To find which of 12 crystals of space group P2_1/m has a maximum zone-centre phonon frequency without LO shift of 261.3 cm⁻¹ within 20.0 cm⁻¹, candidates are calculated one at a time with LDA in CP2K.

Earlier calculations give the volume per atom of each candidate, as listed below.

```
candidate  volume per atom (Å³)
ScSbTe2Se                28.432
ZnSnO2                   14.371
SiGe                     20.610
SiGeSn2                  26.467
InSbTe2Se                28.784
SnBiSbTe4                31.842
ZrTiSi2                  15.620
SnP2                     21.327
SbAsTe2Se                27.544
TiS3                     17.235
MoO3                     11.848
SiGe3                    21.170
```

The choice is guided by a trend seen in earlier results for crystals of space group P2_1/m: those with a larger volume per atom mostly show a lower maximum zone-centre phonon frequency without LO shift.

The first candidate is SnBiSbTe4, with a maximum zone-centre phonon frequency without LO shift of 154.3 cm⁻¹. To bring the value up, a crystal with a smaller volume per atom is chosen: InSbTe2Se, at 28.784 Å³. It gives 178.2 cm⁻¹. A linear estimate places the target at a volume per atom of about 18.151 Å³. The nearest candidate still available is TiS3, with 17.235 Å³, and its result is 543.2 cm⁻¹. On a straight line through the two latest results, the target corresponds to a volume per atom near 26.155 Å³. Next is SiGeSn2, the closest of those left at 26.467 Å³. It gives 375.2 cm⁻¹. Since the value is too high, the search turns to a larger volume per atom, choosing ScSbTe2Se (28.432 Å³). It gives 254.5 cm⁻¹. This is the crystal the search was looking for, found after five runs.